The search covers 11 crystals that contain arsenic and seeks a longitudinal speed of sound of 3.4 km/s, within 0.1 km/s, using PET-MAD-S 1.6 in UPET 0.3.1 for one candidate after another.

The following table gives the mean nearest-neighbour distance of each candidate from earlier calculations.

| candidate | structure | mean nearest-neighbour distance (Å) |
|---|---|---|
| In4SbAs2P | P-42m | 2.632 |
| LiSn2As2 | R-3m | 2.715 |
| In7AsP6 | Cm | 2.560 |
| Zr2As3S12N | Pm | 2.106 |
| Al5Sb2As2P | Cm | 2.479 |
| Cd4Ge3SnAs8 | C2 | 2.507 |
| GaIn3Sb2As2 | Pmm2 | 2.625 |
| Th4As3P | Im-3m | 3.133 |
| InIrAs | half-Heusler | 2.674 |
| NbAs | I4_1md | 2.620 |
| B4SbAs2P | R3m | 2.052 |

Earlier results for crystals that contain arsenic show that those with a larger mean nearest-neighbour distance mostly have a lower longitudinal speed of sound. This guides the choice of candidates.

Starting with Al5Sb2As2P, the search obtains 5.4 km/s. Too high. A candidate with a larger mean nearest-neighbour distance follows, namely Th4As3P at 3.133 Å, and yields 3.2 km/s. Too low. A candidate with a smaller mean nearest-neighbour distance follows, namely LiSn2As2 at 2.715 Å, and yields 3.4 km/s. The crystal therefore fits the target, which ends the search.